# Searching crystals that contain bismuth for a wanted volume per atom

This entry follows a search through 12 crystals that contain bismuth for a volume per atom of 31.653 Å³, within 0.500 Å³. Each candidate is calculated in turn with optB88-vdW, using SIESTA. The table below gives the known mean atomic mass of each candidate.

| candidate | structure | mean atomic mass (u) |
|---|---|---|
| BiI | C2/m | 167.94 |
| Na2LiBi3S6 | C2/m | 72.68 |
| KZr2BiO6 | P4/mmm | 52.65 |
| GeBiSbTe4 | Cm | 130.54 |
| CaBi2 | Cmcm | 152.68 |
| TaBi2SbF2 | P-6m2 | 126.44 |
| GeBiSbSe4 | Cm | 102.75 |
| K4BiSbO5 | Amm2 | 51.56 |
| GaBiTeSe2 | Cm | 112.85 |
| GeBiSbS4 | Cm | 75.94 |
| Bi2SeS2 | P2/m | 112.21 |
| AlBiS3 | R3c | 66.43 |

Among crystals that contain bismuth, a higher mean atomic mass has mostly gone with a larger volume per atom in earlier results, and the search uses that as a guide. Starting with GeBiSbS4, we get 24.613 Å³. Too low. We move to a higher mean atomic mass and try GaBiTeSe2 (112.85 u), which gives 31.344 Å³. This crystal is the one we were after, and the search ends.